I ask at which pressure the lattice parameter b of Al2Ga2AsP3 (Pm) reaches 3.907 Å, within 0.002 Å, and answer it with PBE calculations in GPAW. The available settings are limited to 0, 0.5, 1, 1.5 and 2 GPa. No other settings can be run.

Beginning with 0 GPa, I get 3.942 Å. The value so far is too high. Since pressure usually shortens the lattice parameters, I move to 0.5 GPa, which gives 3.933 Å. A straight line through the last two runs reaches the target at about 1.94 GPa. The nearest setting available is 2 GPa, which gives 3.908 Å. The result falls inside the tolerance, and I stop the search at this point.